The task is to locate the pressure for which the density of Zr2SN2 (P-3m1) equals 5.708 g/cm³, with a tolerance of 0.010 g/cm³. All runs use PBEsol in VASP. Because the runs were restricted to 0, 2, 4 and 8 GPa, intermediate settings are not considered here.

Starting at 0 GPa, the calculation returns 5.650 g/cm³. It is known that pressure raises the density. With the current value too low, the search therefore continues at 4 GPa, where the result is 5.778 g/cm³. Drawing a straight line through the two most recent results puts the target near 1.8 GPa. The closest setting that can be used, 2 GPa, yields 5.715 g/cm³. That value is acceptable, and the search is complete.